To find the biaxial strain in the (001) plane that gives Zr3N2O3 (Cmc2_1) a minimum direct gap of 2.696 eV (within 0.005 eV), I ran SIESTA with PBEsol at several settings. The calculations can only be done at 0, +0.75, +1.5 and +2.25 %, so those are the values to pick from.

The first run, at 0 %, gave 2.787 eV. My first run was at an end of the range. The value came out too high. That leaves settings on one side only, so I moved to +0.75 %. It gives 2.764 eV.

Still short of the target, though the direction was right. I tried +2.25 % next. The result was 2.693 eV. This lies within the tolerance of the target. The search took three runs.